Calculations with SevenNet-0 in SevenNet are used to find, among 11 crystals that contain strontium, a crystal with an elastic constant C11 of 95.67 GPa, within 10.00 GPa. The candidates are treated one at a time. The volume per atom of each candidate is known from earlier calculations and is listed in the following table.

```
candidate            volume per atom (Å³)
SrNb2PbO6 (P4/mmm)                 13.719
Sr3Ru2SnO9 (P4/mmm)                13.087
BaSrTiRuO6 (P4/mmm)                12.820
Sr2RuSnO6 (P4/mmm)                 13.325
Sr2ZrGeS6 (P-3m1)                  24.179
SrVBi2 (I4/mmm)                    29.932
Sr2TiN2F2 (I4/mmm)                 15.055
Sr2ScBiO6 (P4/mmm)                 14.729
SrCaHf2O6 (P4/mmm)                 14.017
SrEuNF (R3m)                       18.467
RbSrAu10 (P6/mmm)                  22.591
```

Among crystals that contain strontium, a larger volume per atom has generally been found to accompany a lower elastic constant C11 in earlier results. The selection of candidates is guided accordingly.

1. For Sr2RuSnO6, the first crystal considered, the elastic constant C11 comes out as 241.82 GPa.
2. The result is above the target, which points to a crystal with a larger volume per atom. For RbSrAu10, with a volume per atom of 22.591 Å³, the value obtained is 90.04 GPa.

This crystal is therefore the one that was sought, and the search ends after two runs.